At which biaxial strain in the (10-10) plane does the in-plane stress of VIr6Re (P-6m2) reach 9.702 GPa, within 1.000 GPa? Calculations with PBE in VASP answer the question. Calculations are available only at -1.5, -0.75, +0.75 and +1.5 %.

The calculation at -1.5 %, the first in the series, gives -11.416 GPa.

The value found up to this point is too low. More stretching needs more tensile stress, so the search moves to -0.75 %, where the result is -5.508 GPa.

On a straight line through the last two runs, the target falls at roughly +1.18 %. The next run is therefore at +1.5 %, which gives 9.869 GPa.

Since the value is now within the tolerance, no further runs are needed. The search took three runs in all.